Using LDA in GPAW 26.7.0, I searched 8 films that contain fluorine for an electron affinity of 3.9 eV, within 0.1 eV, one calculation at a time. The geometries were relaxed beforehand, using PBE.

Before choosing, it helps to look at the band gap of the candidates, which earlier calculations have already supplied. The table below gathers them.

```
candidate      crystal structure                    film  band gap (eV)
BaClF(100)                P4/nmm                  11.1 Å            4.9
SrCa2F6(110)                   –  10 Å, F at the surface            6.4
NaInF4(11-20)               R-3m                   5.8 Å            4.3
Al4As3F3(010)                 Cm                   7.9 Å            1.8
YTeF(100)                 P4/nmm                  12.2 Å            0.9
SrPbF4(11-20)               R-3m                   8.4 Å            4.7
PbF2(111)               fluorite                   3.5 Å            3.4
KAlF4(100)                 I-4m2                   7.3 Å            6.2
```

Earlier results for films that contain fluorine show that those with a larger band gap mostly have a smaller electron affinity, and I used this to guide my choice.

The first candidate is SrPbF4(11-20), and its electron affinity comes out as 2.0 eV.

That is too low, so next comes a crystal with a smaller band gap: Al4As3F3(010), with 1.8 eV. It gives 4.0 eV.

With this, the search is over: this crystal is the one I was after.